## Selection from crystals that contain indium by band gap

To identify which of 9 crystals that contain indium has a band gap of 0.98 eV, within 0.06 eV, candidates are calculated singly with PW91 in VASP. Prior to these calculations, the structures were relaxed with PBE.

The table below gives the known mean atomic mass of each candidate.

| candidate | mean atomic mass (u) |
|---|---|
| Ga3InN4 (P-43m) | 48 |
| GaInSbN (P222_1) | 80 |
| In2NiCuAg4 (Pmm2) | 98 |
| LiInSe2 (I-42d) | 70 |
| InN (zinc blende) | 64 |
| Al2GaInSb4 (P-4m2) | 91 |
| Al2In2CoAu (R-3m) | 90 |
| Cs2InBiBrCl5 (I4mm) | 85 |
| ScAl2InCd2O8 (Pm) | 40 |

In earlier results for crystals that contain indium, the band gap is mostly smaller when the mean atomic mass is higher. This relation is used to select the next candidate.

1. The search starts with In2NiCuAg4, which gives 0.00 eV.
2. This is below the target, so the next candidate has a lower mean atomic mass: LiInSe2, with a mean atomic mass of 70 u. It gives 1.57 eV.
3. A straight line through the last two results puts the target at a mean atomic mass of about 81 u. Of the remaining candidates, GaInSbN comes nearest (80 u) and gives 0.00 eV.

The search ends without a match. From the results so far and the rule that guided the search, the wanted crystal should have a mean atomic mass between 70 u and 80 u, but none of the untried candidates lies in that interval. The closest result was that of LiInSe2, at 1.57 eV.